We next determine the biaxial strain in the (001) plane that gives Mg3TeC (Pm-3m) a mean nearest-neighbour distance of 2.411 Å, within 0.003 Å, through a series of SevenNet-l3i5 calculations in SevenNet. Runs are available at -2.4, -1.2, 0, +1.2 and +2.4 % and at no other settings.

Our first calculation was done at 0 %. It yields 2.434 Å. The value so far is too high. Since stretching a crystal usually moves its atoms apart, the next run moved to -2.4 %, which gave 2.393 Å. From a straight line through the last pair of results, the target should be reached near -1.3 %. The nearest setting available to us is -1.2 %, and it yields 2.413 Å. This is close enough to 2.411 Å to satisfy the tolerance, and the search stops at this point.